Using DD-RSH-CAM in VASP, runs at several settings of strain along [001] under uniaxial stress are made until the band gap of InBN2 (P-4m2) lies within 0.03 eV of 1.60 eV. All structures come from an earlier relaxation with r2SCAN, a different method. The setting must be one of -1.5, 0, +1.5 and +3 %, as no other runs are possible.

Run one is made at 0 % and gives 1.98 eV. The result lies above the target. To find the direction, a second run is made at +1.5 %: 1.80 eV. Next comes +3 %, the available setting nearest to +3.2 %, where a straight line through the last two runs reaches the target. It gives 1.59 eV. The search therefore ends here, after three runs, with a result close enough to 1.60 eV.